### Finding a crystal with a wanted volume per atom among crystals of two elements

The task is to pick from 9 crystals of two elements the one whose volume per atom is 34.80 Å³, to within 0.80 Å³. Each candidate in turn is calculated with PBE+D4, using the unnamed code.

The candidates and their known mean atomic mass are as follows.

```
candidate    structure  mean atomic mass (u)
HgTe       zinc blende                 164.1
PbS2               R3m                  90.4
BN            P6_3/mmc                  12.4
BN            wurtzite                  12.4
AlAs       zinc blende                  51.0
AlN        zinc blende                  20.5
InAs       zinc blende                  94.9
AlP        zinc blende                  29.0
NbC          rock salt                  52.5
```

A guide for crystals of two elements: when the mean atomic mass is higher, the volume per atom is mostly larger. Earlier results show this.

AlN is tried first. Its volume per atom is 10.42 Å³. Since the value is too low, the next candidate has a higher mean atomic mass. That is HgTe, with 164.1 u. Its result is 35.02 Å³. This crystal fits. No further candidate is needed.